The task is to find, among 13 films that contain lanthanum, a crystal with a surface energy of 0.67 J/m², within 0.04 J/m². We calculate the surface energy for one candidate after another, with PET-MAD-S 1.6 in UPET 0.3.1. From earlier calculations, the mean nearest-neighbour distance of each candidate is already known. The values are listed below.

| candidate | crystal structure | film | mean nearest-neighbour distance (Å) |
|---|---|---|---|
| LaAlTe3(100) | I-4m2 | 6.6 Å | 2.7390 |
| La2Au2SnAs(11-20) | P-6m2 | 7.0 Å | 2.8153 |
| LaBi3(111) | Cu3Au type | 11.6 Å | 3.3275 |
| LaNi2Si(11-20) | R-3m | 8.0 Å | 2.4474 |
| CsLaCdN2(100) | Cmc2_1 | 3.7 Å | 2.2483 |
| La2SeNF(110) | C2/m | 15.1 Å | 2.4668 |
| Th3LaZn2(110) | Fmm2 | 7.3 Å | 2.9889 |
| LaTiSi2(100) | Pmn2_1 | 7.5 Å | 2.5864 |
| LaAl2BiO6(100) | I-42m | 8.1 Å | 1.9593 |
| LaYO3(11-20) | P3m1 | 7.6 Å | 2.2193 |
| LaB12(001) | Fm-3m | 7.6 Å | 1.7510 |
| LaMgHg2(110) | Heusler | 5.3 Å | 3.1438 |
| LaBi2(110) | Cmce | 6.9 Å | 3.2260 |

In earlier results for films that contain lanthanum, crystals whose mean nearest-neighbour distance is larger mostly have a surface energy that is lower. This gives us a reasonable order in which to try the candidates.

For LaYO3(11-20), the first crystal we calculate, the surface energy is 1.15 J/m².

The result is above the target. We therefore choose a candidate with a larger mean nearest-neighbour distance, namely LaTiSi2(100) at 2.5864 Å, and obtain 1.17 J/m².

The result for LaTiSi2(100) moved away from the target, against the rule of thumb, so the mean nearest-neighbour distance is not all that counts. We continue the search. We are above the target, and a crystal with a larger mean nearest-neighbour distance comes next: Th3LaZn2(110), at 2.9889 Å. Its result is 1.17 J/m².

Since the value is too high, the next candidate should have a larger mean nearest-neighbour distance. We take LaBi3(111), with 3.3275 Å, which gives 0.36 J/m².

A linear estimate gives a mean nearest-neighbour distance of about 3.1979 Å. Among the remaining candidates, LaBi2(110) comes closest at 3.2260 Å. It gives 0.66 J/m².

Since this falls within the tolerance, this crystal is the answer, found after five runs.